Volume per atom of CdGeS2 (I4/mcm) as a function of biaxial strain in the (001) plane

Calculations with optB88-vdW in CP2K locate the biaxial strain in the (001) plane that brings the volume per atom of CdGeS2 (I4/mcm) to 27.63 Å³, within 0.09 Å³. Results are available solely for 0, +1.2, +2.4 and +3.6 %.

At +1.2 % the result is 26.97 Å³. The result is too low, and because stretching a crystal usually gives it more volume, the correction points toward +3.6 %. The run there gives 28.20 Å³. By a straight line through the two latest runs, the target lies at about +2.5 %, so +2.4 % is next, giving 27.58 Å³. As this lies within the tolerance, no further runs are needed. The search took three runs.